Finding the strain along [100] under uniaxial stress that gives ScNbO4 (Cmmm) a desired transverse strain

The question addressed here is at which strain along [100] under uniaxial stress the transverse strain of ScNbO4 (Cmmm) reaches -0.18 %, within 0.02 %, and it is answered by PBEsol calculations in Quantum ESPRESSO 7.5. Calculations are available only at -1.6, -0.8, +0.8 and +1.6 %, so the answer can be given only in terms of these settings.

Starting at +1.6 %, the first run returns -0.22 %. The present value is too low. Given that a crystal that is stretched in one direction usually shrinks across it, the appropriate step is towards +0.8 %, and the run at that setting returned -0.11 %. Since the target of -0.18 % falls between the results at +0.8 % and +1.6 %, two adjacent settings, and neither is within the tolerance, the search concludes without a match. The nearer of the two is +1.6 %, which gave -0.22 %, and a linear interpolation suggests that the target would be reached near +1.31 %.